YScIn2N4 (Pmmm): setting the volume per atom by strain along [001] under uniaxial stress

At which strain along [001] under uniaxial stress does the volume per atom of YScIn2N4 (Pmmm) reach 12.79 Å³, within 0.01 Å³? Calculations with PBEsol in VASP 6.6.1 answer this. At settings other than 0, +1, +2 and +3 %, no runs can be done.

Starting at 0 % yields 12.72 Å³.

It is known that stretching a crystal usually gives it more volume. With the current value too low, that points to +1 %, and the run there gives 12.79 Å³. The target of 12.79 Å³ is met within the tolerance, and the search is complete after two runs.